## Finding a chosen ionisation energy among films that contain aluminium

Using VASP 6.6.1 with PBE, the ionisation energy is calculated for one of 15 films that contain aluminium after another, until one comes within 0.050 eV of 5.889 eV.

The mean nearest-neighbour distance of each candidate comes from earlier calculations and is collected in the following table.

| candidate | crystal structure | film | mean nearest-neighbour distance (Å) |
|---|---|---|---|
| AlInCu2O4(11-20) | P-3m1 | 7.8 Å | 1.894 |
| Al3Ga2InSb6(100) | C2 | 6.7 Å | 2.703 |
| Al4GaAs5(11-20) | R3m | 6.1 Å | 2.467 |
| Al5SbAs3P(11-20) | R3m | 8.2 Å | 2.452 |
| Al2In3As4P(11-20) | R3m | 4.2 Å | 2.494 |
| Ga3AlN4(11-20) | P3m1 | 6.4 Å | 1.873 |
| Al2GaSb2As(11-20) | P3m1 | 6.4 Å | 2.578 |
| Al2In3Sb3As2(100) | Imm2 | 8.9 Å | 2.657 |
| AlGa4As5(11-20) | R3m | 6.1 Å | 2.475 |
| AlIn2As3(010) | Cc | 12.8 Å | 2.536 |
| ZnAlInS4(11-20) | R3m | 4.0 Å | 2.350 |
| Al3In2SbAs4(11-20) | R3m | 4.3 Å | 2.494 |
| Al2SbAs(11-20) | P3m1 | 6.3 Å | 2.515 |
| AlN(0001) | P6_3/mmc | 12.6 Å | 1.913 |
| NbAlO4(100) | C2/m | 11.7 Å | 1.871 |

Among films that contain aluminium, a larger mean nearest-neighbour distance has mostly gone with a lower ionisation energy in earlier results. That is a useful guide for picking the next candidate.

The first candidate is Al3Ga2InSb6(100), and its ionisation energy comes out as 4.921 eV.

Too low. Moving to a smaller mean nearest-neighbour distance, the next choice is ZnAlInS4(11-20) (2.350 Å), which yields 5.903 eV.

This is the crystal that was being looked for, so the search ends here.